At which biaxial strain in the (100) plane does the density of NbAs (I4_1md) come to 8.19 g/cm³, within 0.02 g/cm³? This was determined from HSE06 calculations in the unnamed plane-wave code. Runs can only be performed at the following settings: -2.4, -1.2, 0, +1.2 and +2.4 %.

Starting at 0 %, the result is 8.08 g/cm³. The value so far is too low. Since stretching a crystal usually lowers its density, the next run uses -1.2 %, which gives 8.18 g/cm³. With this, the tolerance is satisfied and the search was stopped.